Matching a target minimum direct gap among crystals of four elements

Which of 8 crystals of four elements has a minimum direct gap of 0.478 eV, within 0.080 eV? The minimum direct gap is calculated for one candidate at a time with PBEsol in VASP. The formation energy of each candidate is known from earlier calculations. The table lists it.

```
candidate	formation energy (eV/atom)
Ti2GeSnO6 (P4/mmm)	-2.208
ScInAg2S4 (P2/m)	-0.775
AlGaTlP3 (P3m1)	-0.208
Al2GaBN4 (Pm)	-1.052
Li2Ag2TeSe (P4mm)	-0.576
TiZnCu2Se4 (I-42m)	-0.551
Cs2AgAsCl6 (Fm-3m)	-1.271
Zn5Te2Se2S (R3m)	-0.544
```

Earlier results on crystals of four elements give a trend. Where the formation energy is higher, the minimum direct gap is mostly smaller. The choice of candidate follows it.

Cs2AgAsCl6 goes first and gives 2.240 eV. That is too high. The next candidate has a higher formation energy. It is AlGaTlP3, at -0.208 eV/atom, and it gives 0.508 eV. This crystal matches the target. The search ends after two runs.